Which of 10 crystals that contain zinc has a formation energy of -1.865 eV/atom, within 0.060 eV/atom? We calculate the formation energy one candidate at a time with r2SCAN in VASP 6.6.1. The table below lists the mean nearest-neighbour distance of each candidate from earlier calculations.

```
candidate	mean nearest-neighbour distance (Å)
Zn2BeS3 (P3m1)	2.2163
ZnAl4Ni (I422)	2.5067
MgZnO2 (Fd-3m)	2.1075
ZnSnTe2 (R-3m)	2.9695
MgZnCd2O4 (P3m1)	2.0207
CaZn5O6 (P3m1)	1.9892
Mg2ZnCd2Te5 (R3m)	2.7596
ZnCd5Te3Se3 (Cm)	2.6629
CaZn2Sb2 (P-3m1)	2.7941
Zn4Sn4Sb2AsP5 (P1)	2.4525
```

Among crystals that contain zinc, a larger mean nearest-neighbour distance mostly goes with a higher formation energy, according to earlier results. This guides which candidate we try.

1. Our first calculation, for ZnSnTe2, yields -0.231 eV/atom.
2. We need a lower result, so we take Zn2BeS3, with a smaller mean nearest-neighbour distance of 2.2163 Å. The calculation gives -1.021 eV/atom.
3. This is too high, so we move to a crystal with a smaller mean nearest-neighbour distance: CaZn5O6, with 1.9892 Å. It gives -1.837 eV/atom.

So this crystal is the one we look for, found after three runs.